A wanted lattice parameter a for TaVN2 (P4/mmm) by adjusting the pressure

Sought: the pressure that brings the lattice parameter a of TaVN2 (P4/mmm) to 2.992 Å, within 0.001 Å. Each run uses PET-OMAD-S in UPET. The choice is limited to 0, 2.5, 5 and 10 GPa, since calculations are possible at these settings and at no others.

Starting at 0 GPa, the result is 3.005 Å. It is known that pressure usually shortens the lattice parameters. Because the current value is too high, the next run used 2.5 GPa and obtained 2.998 Å. By a straight line through the last two runs, the target lies at about 4.6 GPa. Taking the nearest setting, 5 GPa, the result is 2.992 Å. That result is within the tolerance, and the search stops after three runs.